Which share of Hf replaced by Zr brings the band gap of CaHfTe3 (Pnma) to 0.62 eV, within 0.01 eV? HSE06 calculations in VASP give the answer. All crystal structures had been relaxed with another method, PBEsol, before these runs. We can run at 0, 25, 50, 75 and 100 % only.

Starting at 75 % gives 0.50 eV.

Too low. One run gives no direction, so the second is at 100 %, giving 0.45 eV.

The linear estimate from the last two runs is about 15 %, so the next run is at 25 %, the nearest setting: 0.63 eV.

The result is within tolerance, which ends the search after three runs.